Target: a volume per atom of 21.459 Å³ ± 0.007 Å³ for Al3As2P (Imm2). The setting varied is strain along [010] under uniaxial stress, and each run is a GFN1-xTB calculation in tblite 0.8.0. The available settings are limited to -1.5, -1, -0.5 and 0 %.

Starting at 0 %, the value obtained is 21.506 Å³.

The current value is too high, and stretching a crystal usually gives it more volume. The search therefore continued with -1 %, which produced 21.411 Å³.

On a straight-line estimate the target falls at about -0.49 %, so the next run is at the nearest setting, -0.5 %. It gives 21.459 Å³.

That lies close enough to 21.459 Å³, and the search stops after three runs.